At which thickness of a film with (11-20) faces does the electron affinity of CuAgI2 (P3m1) reach 2.928 eV, within 0.030 eV? I answered this with PBEsol calculations in the unnamed code. The only settings available for runs are 4.3, 6.5, 8.6 and 10.8 Å.

The first run, at 8.6 Å, gives 3.470 eV. That is too high, and one run does not show which way to go, so I tried 6.5 Å. It gives 3.427 eV. I kept going the same way, to 4.3 Å, and got 2.939 eV. That is within the tolerance, so the search ends here.